The biaxial strain in the (0001) plane required for SiGe2Sn (P3m1) to have a volume per atom of 25.208 Å³, within a tolerance of 0.050 Å³, is found through a series of GFN1-xTB calculations in tblite 0.8.0. Runs can be carried out at -1.5, -0.75, 0, +0.75 and +1.5 %, and at no other setting.

The first run, at +1.5 %, gives 25.951 Å³. The value obtained so far is too high. Since stretching a crystal usually gives it more volume, the next run uses +0.75 %, which gives 25.671 Å³. By a linear estimate through the last two points, the target lies at about -0.49 %. The next run therefore uses -0.75 % and gives 25.201 Å³. With the result inside the tolerance, the search is complete after three runs.